The aim is to find, among 10 crystals that contain arsenic, a crystal whose transverse speed of sound is 6.25 km/s within 0.10 km/s. Each candidate is calculated in turn with GFN1-xTB in tblite.

From earlier calculations, the volume per atom of every candidate is already known.

| candidate | volume per atom (Å³) |
|---|---|
| Al5As2P3 (Imm2) | 21.5 |
| Ga3In3AsP5 (Cm) | 24.2 |
| B6AsP5 (Cm) | 12.1 |
| Al2Ga2SbAs2P (P2) | 23.5 |
| Ga5As4N (Imm2) | 21.3 |
| Al8AsP7 (P3m1) | 21.5 |
| AlGaAsP (I2_12_12_1) | 22.2 |
| In4AsP3 (Pm) | 26.9 |
| AlB3AsP3 (P3m1) | 14.5 |
| Al4AsP3 (P-4m2) | 21.5 |

Earlier results for crystals that contain arsenic show that those with a larger volume per atom mostly have a lower transverse speed of sound, and this guides the choice.

Calculated first, AlGaAsP gives a transverse speed of sound of 2.99 km/s. The result is too low. Next is B6AsP5, whose volume per atom is smaller at 12.1 Å³, and it gives 6.31 km/s. Its result matches the target of 6.25 km/s within the tolerance, and the search stops after two runs.